### Finding the share of Nb replaced by W at which Nb (bcc) reaches a target density

For Nb (bcc), the aim is to find the share of Nb replaced by W at which the density comes to 11.370 g/cm³, within 0.500 g/cm³, using PBE calculations in GPAW. Only the settings 0, 25, 50, 75 and 100 % were available for the runs.

Starting at 75 %, the calculation gives 16.234 g/cm³. One run does not reveal in which direction a lower value lies, so a second run is made at 50 %. The result is 13.581 g/cm³. Drawing a straight line through the last two results puts the target at about 29 %, so the next run is at 25 %, the nearest setting available. It gives 11.021 g/cm³. The tolerance is satisfied at this point, which concludes the search.